Suppose we need the longitudinal speed of sound of InAs (zinc blende) to be 3.952 km/s, to within 0.040 km/s. At which share of As replaced by Sb does that happen? Calculations with PBEsol in VASP 6.6.1 can tell us. For this question, the allowed settings are 0, 25, 50, 75 and 100 %. A run at any other setting is not possible.

Starting at 25 %, the result is 3.844 km/s. This value is below the target, and one point alone does not show the direction to move. A second run at 50 % gives 3.715 km/s. Using a straight line through the two latest results, the estimate is about 4 %. The closest setting we can use is 0 %, and it yields 4.025 km/s. Since 0 % and 25 % are neighbouring settings and their results lie on opposite sides of 3.952 km/s, there is nothing in between to try, and neither result is within the tolerance. The best we can report is 0 %, with 4.025 km/s. Linear interpolation between the two gives about 10 % as the point where the target would be reached.